Matching a set lattice parameter a for SrSe (rock salt) by varying the share of Se replaced by Te

The lattice parameter a of SrSe (rock salt) is calculated at several values of share of Se replaced by Te with PET-OMAD-S in UPET, until it reaches 6.3809 Å to within 0.0200 Å. The settings open to calculation are limited to 0, 25, 50, 75 and 100 %.

The search begins at 100 %, which gives 6.6073 Å. A value above the target from the first run, taken at an end of the range, leaves only one direction open. Next in that direction is 50 %, with a result of 6.4202 Å. Still short of the target, though in the right direction. Going further, to 25 %, gives 6.3114 Å. The search ends without a match. Settings 25 % and 50 % are neighbours whose results bracket 6.3809 Å, yet both fall outside the tolerance. Of the two, 50 % comes closest at 6.4202 Å. Linear interpolation puts the target at roughly 41 %.

The runs discussed, in the order in which they were done:

| share replaced (%) | a (Å) |
|---|---|
| 100 | 6.6073 |
| 50 | 6.4202 |
| 25 | 6.3114 |